Using VASP at the r2SCAN level, we search for the biaxial strain in the (010) plane that brings the mean nearest-neighbour distance of LuYTa2O8 (P2) to 1.967 Å within 0.002 Å. Runs are available at -2.4, -1.2, 0, +1.2 and +2.4 % and at no intermediate values.

Starting from 0 %, the result is 1.975 Å. At this stage the result is too high. It is known that stretching a crystal usually moves its atoms apart. The search therefore moves to −1.2 %, which yields 1.967 Å. Since this matches the target of 1.967 Å within the tolerance, no further runs are needed.